This memo sets out a search among 9 crystals of space group R3m that contain sulfur for a band gap of 1.073 eV within 0.070 eV, calculating one candidate at a time with LDA in GPAW 26.7.0. Before these calculations, all structures had been relaxed using r2SCAN. For guidance, the mean atomic mass of each candidate, already known, is tabulated below.

| candidate | mean atomic mass (u) |
|---|---|
| InCdAsS | 83.6 |
| Zn2SeS | 60.4 |
| MgZnSeS | 50.2 |
| IrHS2 | 64.3 |
| CaAlSbS | 55.2 |
| Mg3CdSeS3 | 45.1 |
| InCdPS | 72.6 |
| InCdSbS | 95.3 |
| MgZn3SeS3 | 49.4 |

In crystals of space group R3m that contain sulfur, earlier calculations show the band gap tending to be smaller when the mean atomic mass is higher. Candidates are chosen with this in mind. The first candidate is InCdSbS, with a band gap of 0.000 eV. The value falls short of the target. We therefore moved to InCdPS, whose mean atomic mass is lower at 72.6 u, and obtained 0.464 eV. Next comes Zn2SeS, chosen for its lower mean atomic mass of 60.4 u because the last result was too low, and it yields 1.250 eV. From the last two results, a linear estimate puts the target at a mean atomic mass of roughly 63.1 u. Among those left, IrHS2 is nearest with 64.3 u. It yielded 1.227 eV. Search closed after four runs. On the results to date and the rule used to guide the search, the required crystal should have a mean atomic mass between 64.3 u and 72.6 u. None of the candidates not yet tried falls within that range. The nearest result was that of IrHS2, at 1.227 eV.